Finding a crystal with a chosen elastic constant C12 among crystals of space group Pm-3m that contain silicon

We want a crystal with an elastic constant C12 of 140 GPa, give or take 5 GPa, from a set of 12 crystals of space group Pm-3m that contain silicon. Each candidate gets its own PET-OMat-S calculation in UPET. For reference, the table below gives the formation energy of the candidates, taken from earlier calculations.

| candidate | formation energy (eV/atom) |
|---|---|
| NbSi3N4 | 0.173 |
| NiRu3Si8 | -0.322 |
| Hf3SiN4 | -1.208 |
| TiTa3Si4 | -0.166 |
| AlFe3Si | 0.466 |
| SiBi7 | 0.235 |
| Ti3CoSi8 | -0.136 |
| Ti3NiSi8 | -0.127 |
| Co3NiSi8 | -0.446 |
| CoRu3Si8 | -0.316 |
| La3InSi | -0.261 |
| Co3RuSi8 | -0.388 |

We can use a trend seen before in crystals of space group Pm-3m that contain silicon: a higher formation energy mostly comes with a lower elastic constant C12. It points to the next candidate. For CoRu3Si8, the first candidate, the calculation gives 133 GPa. The last result sits below the target. Next comes Co3RuSi8, with its lower formation energy of -0.388 eV/atom, and it gives 143 GPa. Found it after two runs. The search ends.